The density of SrTe (rock salt) was to be brought to 5.014 g/cm³, within 0.010 g/cm³, by choice of the biaxial strain in the (001) plane. The runs used PBEsol in VASP. Runs were possible only at the following settings: -1.6, -0.8, 0, +0.8 and +1.6 %.

At 0 %, the first run gave 4.940 g/cm³. So far the value had been too low. It is known that stretching a crystal usually lowers its density. On that basis -1.6 % was chosen next, and it gave 5.082 g/cm³. A straight line through the last two runs reached the target at about -0.83 %. The nearest setting available, -0.8 %, gave 5.010 g/cm³. The result fell within the tolerance, and no further runs were needed.